Searching among crystals of three elements for a chosen mean nearest-neighbour distance

Here we search 13 crystals of three elements for a mean nearest-neighbour distance of 1.672 Å, allowing 0.050 Å. The calculations use TPSS in VASP and treat one candidate at a time. The table below lists the mean atomic mass of each candidate, which is already known.

| candidate | structure | mean atomic mass (u) |
|---|---|---|
| SnSO3 | P2_1/m | 39.8 |
| GaAlAs2 | P-4m2 | 61.6 |
| AlBN2 | P-4m2 | 16.5 |
| RbPbBr3 | cubic perovskite | 106.5 |
| Mg2CdBi2 | P-3m1 | 115.8 |
| TaNbC2 | P4/mmm | 74.5 |
| MoSiC2 | P-4m2 | 37.0 |
| MgBe2N2 | P-3m1 | 14.1 |
| SiGe2Sn | Pmm2 | 73.0 |
| In2SbAs | P4/mmm | 106.6 |
| Ga3B2N5 | I-4m2 | 30.1 |
| MgHfO3 | R3c | 50.2 |
| SiGeO4 | I4_1md | 27.5 |

In earlier results for crystals of three elements, crystals whose mean atomic mass is higher mostly have a mean nearest-neighbour distance that is larger. This gives us a reasonable order in which to try the candidates.

For SiGe2Sn, the first crystal we calculate, the mean nearest-neighbour distance is 2.516 Å. That lies above the target, so we look for a lower mean atomic mass. The choice is AlBN2, whose mean atomic mass is 16.5 u, and the result is 1.701 Å. Since this falls within the tolerance, this crystal is the answer, found after two runs.